We seek the share of Mo replaced by Nb at which MoO2 (single layer) has a lattice parameter a of 2.80 Å (tolerance 0.01 Å). The lattice parameter a is calculated with PBEsol, using VASP. We may carry out runs at 0, 25, 50, 75 and 100 % and at no intermediate or additional settings.

We start at 25 % and obtain 2.84 Å.

This is too high, and one run does not show which way to go, so a second run is made at 0 %. It gives 2.80 Å. That lies within the tolerance, and the search is complete after two runs.